The question addressed here is which of 12 films that contain nitrogen has a minimum direct gap of 4.6 eV, within 0.1 eV. The minimum direct gap is calculated for one candidate at a time with PBEsol in GPAW. Previous calculations have established the mean nearest-neighbour distance of each candidate, and these values are summarized in the table.

| candidate | crystal structure | film | mean nearest-neighbour distance (Å) |
|---|---|---|---|
| KCSN(010) | Pbcm | 9.9 Å | 1.703 |
| Al3AsPN(11-20) | P3m1 | 3.7 Å | 2.098 |
| MgSnN2(11-20) | R3m | 3.4 Å | 1.950 |
| Si2CN4(100) | Aea2 | 8.3 Å | 1.481 |
| BN(10-10) | wurtzite | 6.6 Å | 1.417 |
| AlNO4(001) | P2_1 | 7.9 Å | 1.392 |
| AlBN2(11-20) | P3m1 | 10.0 Å | 1.599 |
| Al2PN(11-20) | R3m | 5.2 Å | 1.974 |
| ScInN2(11-20) | P3m1 | 5.3 Å | 2.047 |
| YAl2N3(110) | Cmc2_1 | 5.0 Å | 1.902 |
| RbC2N3(100) | Pbcm | 8.6 Å | 1.486 |
| Ca2BrN(11-20) | R-3m | 7.3 Å | 2.438 |

The choice of candidates rests on earlier findings for films that contain nitrogen, according to which their mean nearest-neighbour distances and minimum direct gaps mostly vary in opposite directions.

1. For KCSN(010), the first candidate, the minimum direct gap is found to be 4.2 eV.
2. Because this value is below the target, the next calculation concerns AlBN2(11-20), whose mean nearest-neighbour distance is smaller, at 1.599 Å. It returns 2.7 eV.
3. Against the expectation from the rule of thumb, AlBN2(11-20) gives a value further from the target. The mean nearest-neighbour distance is therefore not the sole factor, and the search proceeds. As the result is too low, BN(10-10) is chosen next, its mean nearest-neighbour distance of 1.417 Å being smaller. It produces 4.6 eV.

This crystal thus satisfies the condition of the search, which ends here.